Dependence of the mean nearest-neighbour distance of ScGaO3 (R32) on the pressure

Calculations with PET-OMAD-S, performed in UPET, are used to find the pressure at which ScGaO3 (R32) has a mean nearest-neighbour distance of 1.954 Å, allowing a deviation of 0.004 Å. Calculations are available only at the settings 0, 4, 8 and 16 GPa.

The first run, at 4 GPa, gives 1.978 Å. At this stage the value was too high. It is known that pressure usually brings the atoms closer together. The search therefore turned to 8 GPa, and the result was 1.966 Å. A further step in the same direction is needed, as the target was not yet reached. At 16 GPa, the result is 1.945 Å. Between the neighbouring settings 8 GPa and 16 GPa, the result passes the target of 1.954 Å, but neither setting gives a value within the tolerance. The closest result, 1.945 Å, belongs to 16 GPa. A linear estimate between the two puts the target at about 12.6 GPa.